### Search for a target density among crystals of space group I4/mmm that contain arsenic

Question: which of the 8 crystals of space group I4/mmm that contain arsenic has a density of 10.79 g/cm³, within 0.07 g/cm³? I calculate the density with rev-vdW-DF2 in CP2K, one candidate at a time.

The mean atomic mass is already known for every candidate:

| candidate | mean atomic mass (u) |
|---|---|
| BaRh2As2 | 99 |
| BaRu2As2 | 98 |
| Sr2ZnAs2 | 78 |
| NbAs2 | 81 |
| SrPd2As2 | 90 |
| TaAs2 | 110 |
| SrFe2As2 | 70 |
| MoAs2 | 82 |

My choice follows earlier results for crystals of space group I4/mmm that contain arsenic, in which a higher mean atomic mass mostly came with a higher density.

The first crystal I calculate is NbAs2, with a density of 7.82 g/cm³.

Below target, so I go to BaRh2As2, with a higher mean atomic mass of 99 u, and get 7.52 g/cm³.

Against the rule of thumb, BaRh2As2 takes me further from the target. The mean atomic mass alone does not decide it, and I go on. Since the value is too low, I pick TaAs2, whose mean atomic mass is higher at 110 u. Result: 10.76 g/cm³.

That is the one. I stop here.